The question is at which biaxial strain in the (001) plane the volume per atom of Si5Ge2C3 (I-4m2) comes to 13.52 Å³ to within 0.02 Å³. It is answered by calculations with PBEsol in VASP. The available settings are limited to -1.6, -0.8, 0, +0.8 and +1.6 %, and each run uses one of these.

Run 1, at 0 %, gives 13.78 Å³. At this stage the result is too high, and stretching a crystal usually gives it more volume. Setting -1.6 % is therefore run next. It gives 13.53 Å³. The value is within the tolerance, which ends the search after two runs.